The aim is to find, among 12 crystals of space group Pm-3m that contain nitrogen, one with a mean nearest-neighbour distance of 2.0716 Å, within 0.0200 Å. We calculate the mean nearest-neighbour distance for one candidate at a time with PET-OMat-S in UPET.

For each candidate, the mean atomic mass is already available:

| candidate | mean atomic mass (u) |
|---|---|
| Nb4C3N | 52.71 |
| Sc3InN4 | 38.21 |
| Lu3InN | 130.75 |
| LaY3N4 | 57.71 |
| Hf3InN4 | 88.29 |
| Al3RhN | 39.57 |
| NbV3N4 | 37.72 |
| ZnCo3N | 51.24 |
| Sc3MoN | 48.96 |
| V3CdN | 55.85 |
| TiCr3N4 | 32.49 |
| HoY3N4 | 60.96 |

Among crystals of space group Pm-3m that contain nitrogen, a higher mean atomic mass has mostly gone with a larger mean nearest-neighbour distance in earlier results, and the search uses that as a guide.

The search begins with Sc3MoN, at 2.3806 Å. Too high. We move to a lower mean atomic mass and try TiCr3N4 (32.49 u), which gives 2.0793 Å. That fits, so the search stops with this crystal.